Finding a crystal with a chosen density of states near the Fermi level among crystals that contain tantalum

In this exercise we search among 12 crystals that contain tantalum for one whose density of states near the Fermi level is 1.02 states/eV per atom within 0.01 states/eV per atom. Each candidate is calculated in turn with LAK in VASP 6.6.1.

We begin with the mean atomic mass, already known for each candidate and collected in the table.

| candidate | mean atomic mass (u) |
|---|---|
| Ta2SiC (R-3m) | 100 |
| Ta2VC3 (P-3m1) | 75 |
| TaNbW2 (F-43m) | 160 |
| Ta3Ru (Fm-3m) | 161 |
| TaMo (P4/nmm) | 138 |
| TiTaNbN3 (P3m1) | 61 |
| TiTaSi4 (Amm2) | 57 |
| TaAu (P4/nmm) | 189 |
| TaW (P4/nmm) | 182 |
| TaC (NiAs type) | 96 |
| TaWC2 (Pmm2) | 97 |
| Ta7Ir (Pm-3) | 182 |

Among crystals that contain tantalum, earlier results show that a higher mean atomic mass mostly goes with a higher density of states near the Fermi level. This trend helps us decide which candidate to try next.

1. The search opens with Ta2SiC, whose density of states near the Fermi level is 0.64 states/eV per atom.
2. That falls short, so we pick a candidate with a higher mean atomic mass, namely TaAu (189 u), which yields 1.02 states/eV per atom.

This crystal is therefore the one we were looking for.